There are 15 crystals with the half-Heusler structure to choose from. We want one whose maximum zone-centre phonon frequency without LO shift is 139 cm⁻¹, within 6 cm⁻¹, and we calculate one candidate at a time with LDA in VASP.

Earlier calculations give the volume per atom of each candidate. The table below lists these values.

```
candidate	volume per atom (Å³)
LiAlGe	17.293
CaClF	18.260
MgPtSb	20.196
CeSeO	19.663
ZrPtSi	18.416
HfRhBi	20.842
MgCdGe	20.970
AlCuRh	14.437
MgNiSb	17.631
MgInGe	23.206
LiMgBi	24.711
LaPtBi	26.441
AlCuAg	16.024
MgAgSb	21.952
TiAlCu	15.402
```

Earlier results for crystals with the half-Heusler structure show that those with a larger volume per atom mostly have a lower maximum zone-centre phonon frequency without LO shift. We use this to guide the choice.

We begin with TiAlCu. Its maximum zone-centre phonon frequency without LO shift comes out as 321 cm⁻¹.

We are above the target, so the next crystal should have a larger volume per atom. LiMgBi fits, with 24.711 Å³, and gives 266 cm⁻¹.

That is too high, so next we pick a crystal with a larger volume per atom: LaPtBi, at 26.441 Å³. It gives 138 cm⁻¹.

That is close enough to 139 cm⁻¹, and the search ends with this crystal.